At which biaxial strain in the (0001) plane does the minimum direct gap of CaCN2 (R-3m) reach 5.501 eV, within 0.008 eV? We answer this with calculations using HSE06@PBE in GPAW. The crystal structures were relaxed beforehand with a different method, r2SCAN. The available settings are -0.8, 0, +0.8 and +1.6 %. Values between them cannot be run.

Starting at 0 %, the calculation gives 5.608 eV. The value is above the target. With only one run we cannot tell which way to move, so we try -0.8 %. The result is 5.663 eV. A straight line through the last two runs reaches the target at about +1.56 %. The nearest available setting is +1.6 %, and it gives 5.504 eV. No further runs are needed, because this value is within the tolerance. In total, the search took three runs.